## Searching crystals that contain selenium for a wanted band gap

We're looking through 8 crystals that contain selenium for a band gap of 0.216 eV, with a tolerance of 0.050 eV. The band gap of each candidate is calculated with r2SCAN in GPAW as we go.

We can write down the formation energy for each candidate, since earlier calculations already give it:

<table>
<tr><th>candidate</th><th>formation energy (eV/atom)</th></tr>
<tr><td>Cs2Pd3Se4 (Fmmm)</td><td>-0.864</td></tr>
<tr><td>CuAgP2Se2 (Pmc2_1)</td><td>-0.111</td></tr>
<tr><td>Pb4TeSe3 (C2/m)</td><td>-0.565</td></tr>
<tr><td>Al2Cu2TeSeS2 (P1)</td><td>-0.755</td></tr>
<tr><td>SnPb2Te2Se (Cm)</td><td>-0.457</td></tr>
<tr><td>Sn2TeSe (P4/mmm)</td><td>-0.295</td></tr>
<tr><td>SnSe (rock salt)</td><td>-0.407</td></tr>
<tr><td>Na3VSe4 (I-43m)</td><td>-1.090</td></tr>
</table>

Because earlier results for crystals that contain selenium show a higher formation energy mostly paired with a smaller band gap, the formation energy guides which candidate to try. Our first calculation is for Cs2Pd3Se4, which comes to 1.230 eV. The value is too high. A crystal with a higher formation energy is taken next, SnSe (-0.407 eV/atom), and gives 0.000 eV. From a straight line through the last two results, we'd want a formation energy around -0.487 eV/atom. That points to SnPb2Te2Se (-0.457 eV/atom), with a result of 0.625 eV. So this is where the search ends up after three runs. From the results so far and the rule we used to steer it, the crystal we want should have a formation energy between -0.457 eV/atom and -0.407 eV/atom, with 0.216 eV as the goal. None of the candidates we haven't tried yet falls inside that range. The closest result was for SnSe, at 0.000 eV.